We search 12 crystals that contain sulfur for a band gap of 5.406 eV, within 0.100 eV, running GLLB-SC in GPAW 26.7.0 for one candidate at a time. These calculations start from structures that had already been relaxed with r2SCAN.

Below, each candidate appears with its mean atomic mass, which is already known.

| candidate | structure | mean atomic mass (u) |
|---|---|---|
| InTlS2 | I4/mcm | 95.8 |
| Pb2SeS | R-3m | 131.4 |
| MgScS2I | I-4m2 | 52.1 |
| Tl3AsS3 | R3m | 112.0 |
| BaTiSO2 | P4/mmm | 49.9 |
| Zn2CdSeS2 | P3m1 | 64.4 |
| Cd3Te2S | Cm | 104.1 |
| Mg3Se2S | Cmc2_1 | 43.8 |
| ZnPbSeS | Pmm2 | 95.9 |
| ZnCd5S6 | P3m1 | 68.3 |
| MgHg2S3 | Imm2 | 86.9 |
| Cd4Te2SeS | P-42m | 102.0 |

Earlier results for crystals that contain sulfur point to a trend. A higher mean atomic mass mostly comes with a smaller band gap, so we pick candidates accordingly. The calculation for Pb2SeS, our first candidate, gives a band gap of 1.067 eV. Because the result is too low, Mg3Se2S is calculated next. Its mean atomic mass of 43.8 u is lower, and it yields 5.370 eV. The result is close enough to 5.406 eV, so we have found the crystal we were after.